## Candidate search for a given formation energy among crystals that contain hafnium

Target: a formation energy of -3.21 eV/atom, within 0.10 eV/atom, among 11 crystals that contain hafnium. Candidates are calculated one at a time with PBE in CP2K 2026.2.

Previously calculated mean nearest-neighbour distances of the candidates are as follows.

| candidate | structure | mean nearest-neighbour distance (Å) |
|---|---|---|
| Hf2S | P6_3/mmc | 2.627 |
| Zr4Hf3Si | Pmm2 | 3.007 |
| Na5Li3HfO6 | R3 | 2.096 |
| HfSiGe3SnP8 | Pm | 2.357 |
| Hf2TiSiO8 | I-4m2 | 1.790 |
| ZrHfTi2N4 | I-4m2 | 2.188 |
| HfSi2SnO8 | Immm | 1.858 |
| Hf5C2N3 | I4/mmm | 2.242 |
| Hf3GeO8 | Cmmm | 2.002 |
| KLaHf2O6 | Fm-3m | 2.225 |
| HfNiRuSi2 | I-4m2 | 2.442 |

Among crystals that contain hafnium, a larger mean nearest-neighbour distance mostly goes with a higher formation energy, according to earlier results. The search uses this.

HfSiGe3SnP8 is calculated first: 0.07 eV/atom. A candidate with a smaller mean nearest-neighbour distance should bring the value down. The next one is HfSi2SnO8, whose mean nearest-neighbour distance is 1.858 Å, and it gives -2.36 eV/atom. Too high. Next is Hf2TiSiO8, with the smaller mean nearest-neighbour distance of 1.790 Å, giving -3.20 eV/atom. This crystal is the one sought. Search complete.